Among 9 films with (10-10) faces, one with an ionisation energy of 5.031 eV (tolerance 0.070 eV) is sought. Candidates are calculated one by one using LDA in CP2K. The geometries were taken from a previous relaxation with PBE.

Starting point: band gap per candidate, from earlier calculations.

| candidate | crystal structure | film | band gap (eV) |
|---|---|---|---|
| MgTe(10-10) | wurtzite | 12.0 Å | 2.229 |
| Zn3Si2GeN6(10-10) | P31m | 9.4 Å | 0.785 |
| Sc2AlN3(10-10) | P-3m1 | 8.1 Å | 0.724 |
| Si(10-10) | P6_3/mmc | 16.7 Å, H-capped | 0.624 |
| Al3In3Sb2AsP3(10-10) | P31m | 6.3 Å | 0.535 |
| Sc2InN3(10-10) | P-3m1 | 11.2 Å | 0.362 |
| Mg2Zn3SnSe3S3(10-10) | P31m | 12.1 Å | 1.407 |
| GaN(10-10) | wurtzite | 8.4 Å | 1.464 |
| ScInO3(10-10) | P6_3/mmc | 9.0 Å | 1.285 |

Guiding rule, from earlier results for films with (10-10) faces: the band gap and the ionisation energy mostly rise together, so a larger band gap points to a higher ionisation energy.

1. Sc2InN3(10-10) is calculated first and gives 4.129 eV.
2. The result is too low. ScInO3(10-10), with a larger band gap (1.285 eV), follows and gives 6.025 eV.
3. A straight line through the two latest points meets the target near a band gap of 0.801 eV, so Zn3Si2GeN6(10-10) (0.785 eV) is chosen. Result: 5.556 eV.
4. The result is too high. Al3In3Sb2AsP3(10-10), with a smaller band gap (0.535 eV), follows and gives 5.292 eV.

Result of four runs: the target of 5.031 eV was not reached. According to the data collected and the rule used to choose candidates, the wanted crystal should have its band gap between 0.362 eV and 0.535 eV. No untried candidate lies in that interval. The nearest value was 5.292 eV, for Al3In3Sb2AsP3(10-10).